For Sc2AsTe (R-3m), the share of Sc replaced by Y giving a lattice parameter b of 4.101 Å, to within 0.010 Å, was sought through a series of calculations with MACE-MPA-0 in MACE. At no setting other than 0, 33.3, 50, 83.3 and 100 % was a run possible.

The run at 33.3 % came first and gave 4.068 Å.

Because the value was too low and the direction of change was not yet known, 50 % was tried next, with a result of 4.106 Å.

This lay within the tolerance, and no further settings were tried.